The mean nearest-neighbour distance of KNaCo4Se4 (C2/m) is calculated at several values of biaxial strain in the (001) plane with PBE in VASP, until it reaches 2.5142 Å to within 0.0010 Å. Calculations are available only at -1.5, -0.75, 0, +0.75 and +1.5 %.

Starting at 0 %, the result is 2.5326 Å. At this stage the result is too high. It is known that stretching a crystal usually moves its atoms apart, so the search moved to −1.5 %, which gave 2.5137 Å.

The result is within the tolerance, and no further runs are needed. An interpolation between the runs puts the point of exactly 2.5142 Å at roughly −1.460 %.